Search over pressure for a target lattice parameter a in Ga2B2PN3 (Pmm2)

The question was at which pressure the lattice parameter a of Ga2B2PN3 (Pmm2) reaches 2.6310 Å, within 0.0020 Å. We answered it with PBE+D3(BJ) calculations in VASP. Calculations could be set up at 0, 2, 4, 6 and 8 GPa and at no other settings.

At 8 GPa, the first calculation gave 2.6226 Å.

Because pressure usually shortens the lattice parameters and the last result was too low, the next setting followed directly: 6 GPa. Its run gave 2.6308 Å.

The value was within the tolerance, so we stopped after two runs.